**Strain along [11-20] under uniaxial stress as a control parameter for the mean nearest-neighbour distance of GaInSb2 (R3m)**

The strain along [11-20] under uniaxial stress at which the mean nearest-neighbour distance of GaInSb2 (R3m) reaches 2.7421 Å, within 0.0003 Å, was determined from PET-OMat-S calculations performed with UPET 0.3.1. The search is limited to the values -2, -1, 0, +1 and +2 %, at which calculations can be performed.

A value of 2.7329 Å resulted from the initial run at -2 %. The value obtained so far was too low. Since stretching a crystal usually moves its atoms apart, the search moved to -1 %, which gave 2.7368 Å. A linear estimate from the previous two runs suggests +0.4 %. Accordingly, 0 % was chosen as the nearest available setting, yielding 2.7409 Å. A further step in the same direction was taken to +1 %, because the previous one had fallen short. This gave 2.7414 Å. A linear estimate based on the last two results places the target near +2.4 %. The closest available setting is +2 %, at which 2.7422 Å was obtained. This result agrees with the target within the tolerance, so that no further runs were required.